## Which of the crystals of space group Pm has the wanted mean nearest-neighbour distance?

We looked for a crystal among 11 crystals of space group Pm whose mean nearest-neighbour distance is 1.977 Å, with a tolerance of 0.040 Å. Each candidate was calculated in turn with PBEsol in VASP. We already have the mean atomic mass for all candidates. It is given in the following table.

| candidate | mean atomic mass (u) |
|---|---|
| Mg2In2HgSn | 99.59 |
| NbSi5SnC5 | 34.34 |
| Ni3Ag3Mo2 | 86.45 |
| LiNbAlSbO6 | 34.46 |
| CuAg5Sn2 | 105.04 |
| V3PtSi4 | 57.53 |
| GeSn5N8 | 55.59 |
| TiNi2IrSi4 | 58.73 |
| Zn3HgS4 | 65.62 |
| Ba2GeTeSe2S | 94.98 |
| InAg3Au2Sn2 | 133.72 |

Our choice was guided by earlier results for crystals of space group Pm, where those with a higher mean atomic mass mostly also have a larger mean nearest-neighbour distance. We started with Mg2In2HgSn, which gives 3.060 Å. This is too high, so next we tried a crystal with a lower mean atomic mass: NbSi5SnC5, whose mean atomic mass is 34.34 u. It gives 1.909 Å. The linear estimate from the last two results is a mean atomic mass of about 38.19 u. We chose LiNbAlSbO6, the nearest of those left at 34.46 u, and got 1.890 Å. For LiNbAlSbO6, the result moved away from the target, against the rule of thumb, so the mean atomic mass is not all that counts. We carried on with the search. Since the value falls short, the next candidate is GeSn5N8, whose mean atomic mass of 55.59 u is higher. The result is 1.978 Å. That is close enough, so this is the one.